Goal: find the biaxial strain in the (001) plane at which Sc2ZnO4 (spinel) has a volume per atom of 11.873 Å³, within 0.020 Å³. We use r2SCAN+D3(BJ) calculations in the unnamed code. Values are available at -2, -1, 0, +1 and +2 %. Other settings have no entries.

First run: at 0 %, 11.752 Å³. The last value was too low. It is known that stretching a crystal usually gives it more volume. The next run therefore uses +2 %, and the result is 11.976 Å³. A linear estimate from the last two runs gives about +1.1 %. We run at the nearest setting, +1 %, and get 11.866 Å³. This meets the target of 11.873 Å³. The setting is +1 %, with 11.866 Å³. The search took three runs.